The aim is the strain along [010] under uniaxial stress at which ZrP2 (Pnma) has a mean nearest-neighbour distance of 2.585 Å, within 0.001 Å. Runs with MACE-MPA-0 in MACE 0.3.16 are used to find it. The available settings are limited to 0, +1, +2 and +3 %.

The run at 0 % comes first and gives 2.581 Å.

So far the value was too low. The next setting, +1 %, lies on the side indicated by the fact that stretching a crystal usually moves its atoms apart. Its result was 2.585 Å. The value is close enough to the target, so no further run is needed. The search took two runs.